**Finding a wanted formation energy within crystals of space group R-3m**

Among 8 crystals of space group R-3m, one with a formation energy of 0.22 eV/atom, within 0.03 eV/atom, was sought. Candidates were calculated one after another with HSE06 in the unnamed code.

The table below gives the known mean atomic mass of every candidate.

```
candidate  mean atomic mass (u)
MgPd4O8                    44.5
Y3N2                       58.9
SrPd4O8                    49.3
V2Ir3Ru3                  122.7
BaPd4O8                    53.2
InCd2N                     88.4
CaPd4O8                    45.7
Sn2SeS3                    68.8
```

Among crystals of space group R-3m, a higher mean atomic mass had mostly gone with a higher formation energy in earlier results. The search used this as a guide, within crystals of space group R-3m only.

The first candidate was BaPd4O8, with a calculated formation energy of −0.62 eV/atom. Since the value fell short of the target, InCd2N was chosen for its higher mean atomic mass of 88.4 u. Its result was 0.46 eV/atom. Since the value exceeded the target, Sn2SeS3 was chosen for its lower mean atomic mass of 68.8 u. Its result was −0.41 eV/atom. The search ended without a match. Based on the results so far and the rule that guided the search, the wanted crystal was expected to have a mean atomic mass between 68.8 u and 88.4 u, but no untried candidate fell in that range. The closest result was that of InCd2N, at 0.46 eV/atom.